Exercise: find the uniaxial strain along z for which the pressure of BP (zinc blende) equals −4.0 GPa to within 0.2 GPa. We use r2SCAN, as implemented in the unnamed plane-wave code. Only the settings +0.5, +1, +1.5, +2, +2.5 and +3 % are available for the calculations.

We begin at +1 %. The result is −1.7 GPa. We have a value that is too high. It is known that stretching a crystal lowers the pressure in it. That points the search toward +1.5 %. With +1.5 % we obtain −2.5 GPa. The linear estimate is +2.44 %. Of the available settings, +2.5 % is nearest. It yields −4.0 GPa. The value matches the target within the tolerance. The search is complete after three runs.